This memo tracks a search: for In2O3 (R-3c), what share of In replaced by Y brings the formation energy to -1.768 eV/atom within 0.100 eV/atom? Each run uses r2SCAN in the unnamed plane-wave code. For this study, runs are limited to 0, 25, 50, 75 and 100 %, with nothing in between.

We start at 100 % and get -3.837 eV/atom. The starting run used an end-of-range setting, and the result undershot. Only one side is left to try, so 50 % comes next, with a result of -2.822 eV/atom. The step helped but did not reach the target, so the next run goes further, to 25 %. It comes out at -2.317 eV/atom. We are heading the right way, just not far enough yet. At 0 % the result is -1.829 eV/atom. Close enough to the target of -1.768 eV/atom, so we are done after four runs.